# Target electron affinity among films that contain oxygen

Among 14 films that contain oxygen, I search for an electron affinity of 4.506 eV within 0.100 eV, using vdW-DF-cx in VASP for one candidate after another. All structures come from an earlier relaxation with PBEsol. From earlier calculations, I already have the band gap for every candidate:

```
candidate         crystal structure                    film  band gap (eV)
KLaTi2O6(100)                 I-42m                  10.9 Å          2.429
SnO2(001)                    rutile                   9.6 Å          0.631
SnSiO4(100)                 P-42_1m                   8.9 Å          2.015
La5Bi5S2O18(001)                  –  10 Å, S at the surface          0.287
Cu2O(111)                     Pn-3m                   7.3 Å          0.621
TiO2(10-11)                  P3_221                   7.8 Å          3.412
SiO2(100)                    rutile                   8.4 Å          4.779
CsCNO(100)                     Pnma                  11.7 Å          4.021
TiGeO4(010)                    Cmmm                  16.1 Å          1.063
LaBiO4(001)                       –  10 Å, O at the surface          0.623
ZrO2(100)                  P4_2/nmc                   7.2 Å          3.449
ZrTiO4(010)                    P2/c                  11.0 Å          2.751
SiGeO4(010)                  P2_1/c                   4.3 Å          3.229
HfTiO4(100)                  Pmn2_1                   5.8 Å          4.106
```

In earlier results for films that contain oxygen, the electron affinity mostly falls as the band gap rises, so a larger band gap points to a smaller electron affinity. I picked candidates on that basis.

Starting with La5Bi5S2O18(001), I obtain an electron affinity of 5.652 eV. That is too high, so I take a crystal with a larger band gap next: TiGeO4(010), with 1.063 eV. It gives 6.666 eV. Contrary to the rule of thumb, TiGeO4(010) took the value further from the target. The band gap clearly does not decide everything, and I go on. To bring the value down, I pick TiO2(10-11), with a larger band gap (3.412 eV), and get 4.545 eV. This crystal meets the target of 4.506 eV, which ends the search.